The aim is to find which of 10 films that contain fluorine has an electron affinity of 1.16 eV, within 0.07 eV. The electron affinity is calculated for one candidate at a time with PBE in CP2K 2026.2. The crystal structures had been relaxed with r2SCAN before these calculations.

For each candidate, the band gap is already known from earlier calculations and is shown in the table.

| candidate | crystal structure | film | band gap (eV) |
|---|---|---|---|
| K2SiF6(110) | Fm-3m | 11.4 Å | 6.9 |
| Rb2SiF6(110) | Fm-3m | 12.2 Å | 6.6 |
| BaClF(100) | P4/nmm | 8.7 Å | 5.1 |
| Li2VO2F(110) | C2/m | 7.9 Å | 0.5 |
| BaSrF4(100) | P4/nmm | 6.3 Å | 5.2 |
| LiF(110) | rock salt | 7.2 Å | 6.1 |
| Li2TiF6(001) | P4_2/mnm | 4.5 Å | 4.7 |
| KSrCO3F(11-20) | P-6m2 | 7.8 Å | 3.5 |
| K2TiF6(10-10) | P-3m1 | 19.8 Å | 4.9 |
| NaBF4(001) | Cmcm | 3.4 Å | 7.5 |

For films that contain fluorine, earlier results indicate that the electron affinity is mostly smaller when the band gap is larger. This rule guided the next choice.

1. For the first candidate, LiF(110), the result is 0.98 eV.
2. The result is too low, so a crystal with a smaller band gap is chosen next: BaSrF4(100), with 5.2 eV. It gives 0.84 eV.
3. The rule of thumb fails for BaSrF4(100), whose result is further from the target. So the band gap is not the only relevant quantity. Since the value is too low, the next candidate should have a smaller band gap. Li2TiF6(001) (4.7 eV) is chosen and gives 3.71 eV.
4. A straight line through the last two results puts the target at a band gap of about 5.1 eV. Of the candidates left, BaClF(100) comes nearest, with 5.1 eV, and it gives 1.18 eV.

The result matches the target of 1.16 eV, so this is the crystal sought. The search took four runs.